# Thickness of a film with (110) faces as a handle on the surface energy of ZrNiSn (half-Heusler)

At which thickness of a film with (110) faces does the surface energy of ZrNiSn (half-Heusler) come to 2.084 J/m², within 0.001 J/m²? Calculations with PBEsol in VASP answer this. Keep in mind that calculations are possible at 4.3, 6.4, 8.6 and 10.7 Å only.

We start at 4.3 Å and obtain 1.891 J/m². Since the starting setting was an extreme one and its result came out too low, the search can only move in one direction. Trying 6.4 Å gives 2.082 J/m². Since the last step did not go far enough, we continue to 10.7 Å and get 2.092 J/m². Since the results at 6.4 Å and 10.7 Å lie on either side of the target, 8.6 Å is tried next and gives 2.084 J/m². This meets the target: at 8.6 Å the value is 2.084 J/m², close enough to 2.084 J/m², after four runs in total.